Finding the strain along [001] under uniaxial stress that gives Ni3Ag3Sn2 (Pmm2) a target uniaxial stress

I searched for the strain along [001] under uniaxial stress at which the uniaxial stress of Ni3Ag3Sn2 (Pmm2) comes to −0.6 GPa, with a tolerance of 0.1 GPa, running PBE in VASP 6.6.1. For this I'm restricted to runs at -1.6, -0.8, +0.8 and +1.6 %.

I started at +0.8 % and got 0.3 GPa. So far the value is too high. We know that more stretching needs more tensile stress, so the next setting I tried was −1.6 %. It gave −0.6 GPa. That meets the target within the tolerance, after two runs.